Among 14 crystals of space group Cc, I searched for one with a band gap of 2.6 eV, within 0.2 eV. The calculations used LDA in VASP, one candidate per run.

I looked up the formation energy for each candidate in earlier calculations. The table below lists them.

\begin{tabular}{lr}
\hline
candidate & formation energy (eV/atom) \\
\hline
Ag2GeS3 & -0.2859 \\
HfSiN2O & -2.1553 \\
SiGeN2O & -1.4229 \\
Au2GeS3 & -0.1271 \\
MgZn2S3 & -1.0918 \\
Ga2InP3 & -0.3385 \\
Pd4Ge2SnPb & -0.4609 \\
BaSeS & -1.4582 \\
ZnCdSb3I & -0.1944 \\
HfWO5 & -3.0334 \\
AlGa2P3 & -0.4757 \\
Cu2GeS3 & -0.4469 \\
Li2TeO3 & -1.8570 \\
Li2SiGeO5 & -2.5576 \\
\hline
\end{tabular}

I went by a trend seen in earlier results for crystals of space group Cc. Those with a higher formation energy mostly have a smaller band gap. The first candidate is BaSeS. Its band gap comes out as 0.9 eV. That is too low. So the next candidate has a lower formation energy: Li2SiGeO5, at -2.5576 eV/atom. It gives 4.2 eV. The linear estimate from the last two results points to a formation energy near -2.0246 eV/atom. The closest remaining candidate is HfSiN2O, with -2.1553 eV/atom. Its result is 3.6 eV. Too high, so I picked Li2TeO3, whose formation energy is higher at -1.8570 eV/atom. Its result is 2.6 eV. So this is the crystal that meets 2.6 eV.